The question is at which biaxial strain in the (010) plane the strain normal to the plane of KLaSn2O6 (Amm2) reaches -0.6 %, within 0.1 %. Calculations with PBE in VASP answer it. Values can be obtained at -2, -1, +1 and +2 %, but not in between.

At +2 %, the first run gives -1.2 %. So far the value is too low. It is known that a crystal that is stretched in a plane usually gets thinner across it. The search therefore moves to -1 %, which gives 0.7 %. A straight line through the last two runs reaches the target at about +1.1 %. The nearest setting available is +1 %. It gives -0.6 %. This lies close enough to the target of -0.6 %. The search stops after three runs.

All runs described above are collected in the following table. They appear in the order of calculation.

```
strain (%)  normal strain (%)
2                        -1.2
-1                        0.7
1                        -0.6
```